We look for the biaxial strain in the (001) plane that gives HfTiSi2 (Pmc2_1) a density of 7.34 g/cm³, within 0.01 g/cm³, using PBE calculations in Quantum ESPRESSO. For this exercise, the available settings are limited to -1, 0, +1 and +2 %.

The first run, at 0 %, gives 7.26 g/cm³.

So far the result is too low, and it is known that stretching a crystal usually lowers its density. The search therefore continues with -1 % and obtains 7.34 g/cm³.

This result lies within the tolerance, and the search ends here.